## Finding a crystal with the required maximum gap near the Fermi level among point defects in crystals that contain silicon

Problem: which of the 9 point defects in crystals that contain silicon has a maximum gap near the Fermi level of 0.816 eV, to within 0.100 eV? The maximum gap near the Fermi level is calculated with MS2 in GPAW, one candidate at a time.

The candidates and their distances to the site's neighbours, as found in earlier calculations, are given in the table.

| candidate | crystal structure | defect | mean distance to neighbours (Å) |
|---|---|---|---|
| TiSiO4 | F-43m | 25% F | 1.8717 |
| SiC | P6_3mc | 16.7% N | 1.8713 |
| SiGe7 | P3m1 | 3.57% Ga | 2.4279 |
| Si2GeC3 | P3m1 | Ga-doped, cell of 24 atoms | 2.0587 |
| SiGeO4 | Cmmm | 25% Ga, −2.25% biaxial strain in the (001) plane | 1.9246 |
| TiSi5C6 | P3m1 | 20% P | 1.8624 |
| Si3Ge4Sn | Amm2 | 25% Sb, +2.4% biaxial strain in the (001) plane | 2.6655 |
| Si | diamond | 6.25% Al | 2.4147 |
| Si3Sn | P2/m | 16.7% P | 2.4661 |

Among point defects in crystals that contain silicon, a larger distance to the site's neighbours has mostly gone with a smaller maximum gap near the Fermi level in earlier results, and we use this to choose.

The first candidate is Si3Sn with 16.7% P. Its maximum gap near the Fermi level comes out at 0.217 eV. Too low. We therefore take Si with 6.25% Al, whose distance to the site's neighbours is smaller (2.4147 Å), and obtain 0.771 eV. We have found the crystal matching 0.816 eV, after two runs.